We searched among 8 crystals of space group P4/nmm for one with a minimum direct gap of 1.8 eV, within 0.1 eV, calculating the minimum direct gap of one candidate at a time with PBEsol in GPAW. Before these calculations, the crystal structures had been relaxed with rev-vdW-DF2.

The known mean atomic mass of each candidate is given below.

\begin{tabular}{lr}
\hline
candidate & mean atomic mass (u) \\
\hline
MgPbO2 & 66 \\
ZnGeO2 & 43 \\
Pb2SeS & 131 \\
MgSn2O3 & 52 \\
MgSnO2 & 44 \\
GePbO2 & 78 \\
MgGeO2 & 32 \\
PbO & 112 \\
\hline
\end{tabular}

The choice was guided by earlier results for crystals of space group P4/nmm: among them, a higher mean atomic mass mostly came with a smaller minimum direct gap.

The search started with GePbO2. Its minimum direct gap was 1.5 eV. Since the value was below the target, the search moved to a lower mean atomic mass with MgPbO2, at 66 u, which gave 1.8 eV. The result was within the tolerance of the target, which identified this crystal as the one sought.